Among 13 crystals of space group Cm, one is sought whose band gap equals 2.74 eV to within 0.10 eV. Candidates are calculated in turn with PBEsol, using VASP 6.6.1. The crystal structures had previously been relaxed with PBE, and these calculations were made on the relaxed structures.

As a guide, the table below gives the mean atomic mass, which is known for every candidate:

```
candidate	mean atomic mass (u)
ZrTa2HgO8	65.14
Li4SiGeS6	26.74
Sc2Ta2AgAu	126.11
In2Te2S	103.38
Si2SnC3	35.15
Mg2Al3InO8	26.60
AlGa3AsPN2	46.26
SiSnPb	118.00
MgZnCd2Co2O6	44.03
Ga3AlN4	36.52
BaPb3S2O10	61.44
Sc2Ge2Te5	97.02
Si3Ge4Sn2C	62.42
```

Among crystals of space group Cm, a higher mean atomic mass has generally gone together with a smaller band gap in earlier results, and the search makes use of this.

Starting with MgZnCd2Co2O6, one obtains a band gap of 0.00 eV.

Being too low, this result points to a crystal with a lower mean atomic mass. The choice falls on Li4SiGeS6 (26.74 u), which yields 2.23 eV.

Since the value is too low, Mg2Al3InO8 is calculated next, its mean atomic mass (26.60 u) being lower. The result is 2.79 eV.

This crystal therefore meets the requirement, and the search ends.